Our goal: tune the strain along [001] under uniaxial stress until the band gap of In5SbP4 (I-4m2) comes to 1.27 eV, to within 0.01 eV. Each run is a PBE0 calculation done in VASP. The geometry of each crystal comes from an earlier relaxation with r2SCAN. The list of possible settings is short: -1.5, -0.75, 0, +0.75 and +1.5 %. Nothing outside that list can be run.

First we try 0 %. The result is 1.30 eV. The value is above the target, and one point doesn't show us the direction. A second run at -1.5 % gives 1.37 eV. The linear estimate from the last two runs is about +0.64 %. We take +0.75 %, the nearest setting we have, which gives 1.26 eV. Close enough, so no further runs are needed.

Laid out in order, the runs look like this.

| strain (%) | band gap (eV) |
|---|---|
| 0 | 1.30 |
| -1.5 | 1.37 |
| 0.75 | 1.26 |